We want to know at which share of Sc replaced by In the bulk modulus of ScN (rock salt) comes to 198.72 GPa, give or take 1.00 GPa. The calculations were done with r2SCAN in the unnamed plane-wave code. Keep in mind that we can run it at 0, 25, 50, 75 and 100 %, and at no other setting.

At 25 %, the first calculation gave 205.64 GPa.

This is above the target, but a single run doesn't show which way to move. A second run at 50 % gave 198.27 GPa.

This result is close enough to 198.72 GPa, so no further runs are needed. The search took two runs in total.